**The strain along [0001] under uniaxial stress at which SiC (wurtzite) reaches the wanted maximum zone-centre phonon frequency without LO shift**

We looked for the strain along [0001] under uniaxial stress that brings the maximum zone-centre phonon frequency without LO shift of SiC (wurtzite) to 812.69 cm⁻¹, with a tolerance of 6.00 cm⁻¹, using MACE-MPA-0 in MACE 0.3.16. The runs were limited to -3, -1.5, 0, +1.5 and +3 %, so no other settings were available to us.

At −1.5 %, the result is 865.86 cm⁻¹. The value is above the target, but from a single run we do not know in which direction to move. A second run at +1.5 % gives 808.94 cm⁻¹. This is close enough to 812.69 cm⁻¹, and we are done after two runs.